I wanted to know at which strain along [100] under uniaxial stress the uniaxial stress of AlInAsP (Pmm2) reaches 1.666 GPa, within 0.200 GPa. I answered this with calculations using PET-OMAD-S in UPET 0.3.1. I can only run the calculation at the following settings: -2, -1, +1 and +2 %.

A first calculation at -2 % gives -1.847 GPa. So far the value is too low. Since more stretching needs more tensile stress, I moved to -1 %, which gives -0.913 GPa. Drawing a straight line through the last two points puts the target at about +1.8 %. At +2 %, the closest available setting, the result is 1.683 GPa. That result lies close enough to the target of 1.666 GPa, and the search stops after three runs.